### A search for a target density of BiSb3Te2Se4 (Pm) by adjusting the biaxial strain in the (001) plane

For BiSb3Te2Se4 (Pm), the biaxial strain in the (001) plane is varied until the density reaches 6.60 g/cm³ within 0.01 g/cm³, with each run calculated by PBE+D3(BJ) in CP2K. At settings other than 0, +0.8, +1.6 and +2.4 %, no runs could be done.

A first run at +1.6 % results in 6.56 g/cm³. Up to this point the value was too low. It is known that stretching a crystal usually lowers its density, so the search moved to +0.8 % and obtained 6.61 g/cm³.

This is within the tolerance, so the search ended after two runs. Exactly 6.60 g/cm³ would lie at about +0.960 %, based on interpolation between the runs.